The question for CdHg3S4 (P-43m) is at which share of Hg replaced by Zn its density reaches 4.673 g/cm³, within 0.200 g/cm³. We are answering it with PBE calculations in GPAW. For now, the set of settings we can run is limited to 0, 33.3, 66.7 and 100 %.

Starting from 33.3 %, we get 5.905 g/cm³.

Since the value is too high and one run can't show the direction, we checked 0 % as well, which gives 6.530 g/cm³.

Following a straight line through the last two runs, the target should be near 99 %. At 100 %, the nearest setting available, we get 4.219 g/cm³.

A straight line through the last two runs reaches the target at about 80 %. The nearest setting we can use is 66.7 %, which gives 5.138 g/cm³.

No setting meets the tolerance. The neighbours 66.7 % and 100 % bracket the target of 4.673 g/cm³, with 100 % nearer at 4.219 g/cm³. Drawing a straight line between their results, we would expect 4.673 g/cm³ at about 84 %.

The table below lists every run described above, in the order in which it was done.

```
share replaced (%),density (g/cm³)
33.3,5.905
0,6.530
100,4.219
66.7,5.138
```